Which of 10 crystals that contain zirconium reaches a mean nearest-neighbour distance of 2.7779 Å, within 0.0200 Å? To answer this, I computed the mean nearest-neighbour distance of one candidate at a time with r2SCAN in GPAW 26.7.0.

The candidates and their known mean atomic masses are shown in the table below.

```
candidate,structure,mean atomic mass (u)
ZrVN2,P4/mmm,43
ZrHf3Si8,Amm2,71
Zr3HfO8,I-42m,48
Zr3HfS8,P-43m,59
ZrCo2,cubic Laves,70
ZrWSn2Se4S4,P2,80
ZrHf2TiO8,I-42m,52
Zr2HfTiSi4Ge4,C2,68
ZrWC,P3m1,96
ZrNbRe2,C2/m,139
```

I chose candidates using a trend seen in earlier results for crystals that contain zirconium: those with a higher mean atomic mass mostly also have a larger mean nearest-neighbour distance.

1. My first calculation was for Zr3HfO8, giving 2.0626 Å.
2. The value falls short of the target. I therefore chose a candidate with a higher mean atomic mass, namely ZrNbRe2 (139 u), and obtained 2.7715 Å.

This matches the target of 2.7779 Å within the tolerance, so the search ended here after two runs.